**Biaxial strain in the (001) plane and the mean nearest-neighbour distance of Cs2AgBiCl6 (Fm-3m)**

The aim was to find the biaxial strain in the (001) plane at which the mean nearest-neighbour distance of Cs2AgBiCl6 (Fm-3m) reached 2.894 Å, within 0.003 Å. Each run was a SevenNet-0 calculation in SevenNet. No runs were possible at settings other than -2.25, -1.5, -0.75 and 0 %.

The first calculation was done at 0 % and gave 2.960 Å.

At this point the result was too high. It is known that stretching a crystal usually moves its atoms apart, so the search moved to -1.5 %. This gave 2.917 Å.

The straight line through the two latest points met the target at about -2.30 %. At -2.25 %, the nearest available setting, the result was 2.894 Å.

This met the target within the tolerance. In all, three runs were made.

Every run mentioned above appears in the table below, in the order it was made.

```
strain (%)  mean nearest-neighbour distance (Å)
0                                         2.960
-1.5                                      2.917
-2.25                                     2.894
```